The effective electron mass of crystals of three elements: a search for a given value

Of 13 crystals of three elements, the aim was to identify one with an effective electron mass of 0.44 mₑ, to within 0.03 mₑ. The effective electron mass was obtained with r2SCAN in VASP, candidate by candidate. The crystal structures had been relaxed with PBE before these calculations were made. Before the search, the band gap of every candidate was available from earlier work, and these values were tabulated as follows.

| candidate | band gap (eV) |
|---|---|
| Mg5TeSe4 (I-4m2) | 2.441 |
| AuSbS2 (C2/c) | 1.565 |
| PbZrO3 (Amm2) | 3.097 |
| Mn3CdSe4 (P3m1) | 0.848 |
| ZrSiO4 (F-43m) | 5.435 |
| LaTaO4 (P-4m2) | 2.388 |
| Na5Br4Cl (I4/mmm) | 4.951 |
| Al4SbAs3 (P-43m) | 1.115 |
| Si4GeSn (Imm2) | 0.508 |
| YInN2 (P4/nmm) | 1.143 |
| Zr3HfO8 (Pmmm) | 3.847 |
| Sc2AlN3 (I-4m2) | 2.493 |
| LuYO3 (P3m1) | 4.853 |

Earlier results for crystals of three elements showed that those with a larger band gap mostly had a larger effective electron mass, and this guided the choice of candidates.

The calculation for Zr3HfO8, the first candidate, gave 0.90 mₑ. To bring the value down, the search moved to a smaller band gap: Si4GeSn, with 0.508 eV, gave 0.28 mₑ. A straight line through the last two results placed the target at a band gap of about 1.370 eV. Of the remaining candidates, AuSbS2 came nearest, with 1.565 eV, and gave 0.54 mₑ. A linear estimate from the last two results put the target near a band gap of 1.158 eV. The closest remaining candidate was YInN2 (1.143 eV), which gave 0.32 mₑ. The search ended without a match. Based on the results and the rule that guided the search, the wanted crystal should have had a band gap between 1.143 eV and 1.565 eV, but none of the untried candidates fell in that range. The closest result was that of AuSbS2, at 0.54 mₑ.